# Pressure as a handle on the lattice parameter b of CoNi3Si3Ge (Pm)

The goal is to find the pressure at which the lattice parameter b for CoNi3Si3Ge (Pm) comes to 3.2435 Å, within 0.0020 Å. I ran PBEsol calculations in the unnamed plane-wave code at several settings. Only 0, 1.5, 3 and 6 GPa are available as settings for the runs, so intermediate values can't be checked directly.

At 0 GPa, the first calculation comes out at 3.2572 Å. The value so far is too high. Since pressure usually shortens the lattice parameters, the next setting to try is 3 GPa, which gave 3.2384 Å. The linear estimate from the last two runs is about 2.2 GPa. I used the nearest available setting, 1.5 GPa, and got 3.2476 Å. The target of 3.2435 Å falls between the results for 1.5 GPa and 3 GPa, two neighbouring settings, yet neither one is close enough. 1.5 GPa comes nearest at 3.2476 Å. Interpolating linearly between them puts the target at roughly 2.2 GPa.